My question here is which of 10 crystals of space group P6/mmm that contain tin reaches a mean nearest-neighbour distance of 2.73 Å, with a tolerance of 0.01 Å. I answered it by calculating candidates one after another with PET-OMat-S in UPET.

I list here the mean atomic mass of the candidates, a quantity already available for all of them.

| candidate | mean atomic mass (u) |
|---|---|
| LuMn6Sn6 | 93.6 |
| CuSn | 91.1 |
| LaRu3Sn2 | 113.3 |
| YRu3Sn2 | 104.9 |
| YMn6Ge2Sn4 | 79.9 |
| RhSn | 110.8 |
| ScMn6Sn6 | 83.6 |
| LaCu3Sn2 | 94.5 |
| Si2Sn | 58.3 |
| LuRe6Sn6 | 154.2 |

Among crystals of space group P6/mmm that contain tin, a higher mean atomic mass has mostly gone together with a larger mean nearest-neighbour distance in earlier results, and I let this guide my choice.

I began with LuMn6Sn6, for which the mean nearest-neighbour distance comes out as 2.76 Å. Too high. The next choice is therefore YMn6Ge2Sn4, with a lower mean atomic mass of 79.9 u. Its result is 2.66 Å. From the last two results, a linear estimate gives a mean atomic mass of about 89.5 u for the target. The candidate left with the closest mean atomic mass is CuSn (91.1 u), and it gives 2.73 Å. This is the crystal I was looking for, so the search ends here, after three runs.